The minimum optical phonon frequency of crystals that contain tellurium and a search for a target value

There are 8 crystals that contain tellurium to choose from. The aim is a minimum optical phonon frequency of 40.22 cm⁻¹, within 0.70 cm⁻¹. Candidates are calculated one after the other with SG4 in VASP 6.6.1.

For each candidate, earlier calculations provide the bulk modulus. The table collects these values.

```json
[
  {"candidate": "InCdAsTe (R3m)", "bulk modulus (GPa)": 47.4},
  {"candidate": "AlAgTe2 (P-4m2)", "bulk modulus (GPa)": 50.3},
  {"candidate": "Zn2GaAgTe4 (I-42m)", "bulk modulus (GPa)": 49.7},
  {"candidate": "Ga3CuP2Te2 (P-4m2)", "bulk modulus (GPa)": 69.9},
  {"candidate": "AlCuTe2 (Pmn2_1)", "bulk modulus (GPa)": 55.7},
  {"candidate": "Hg3PbTe4 (P-43m)", "bulk modulus (GPa)": 36.3},
  {"candidate": "GaAgHg2Te4 (I-42m)", "bulk modulus (GPa)": 44.9},
  {"candidate": "GaHgSbTe (R3m)", "bulk modulus (GPa)": 46.2}
]
```

Earlier results for crystals that contain tellurium show a pattern. Those with a higher bulk modulus mostly have a higher minimum optical phonon frequency. This guides our choice among them.

1. The search begins with Ga3CuP2Te2, which gives 46.72 cm⁻¹.
2. This is above the target. A lower bulk modulus should help. AlCuTe2 has a bulk modulus of 55.7 GPa, and its result is 39.77 cm⁻¹.

The result lies within the tolerance. So this is the crystal sought.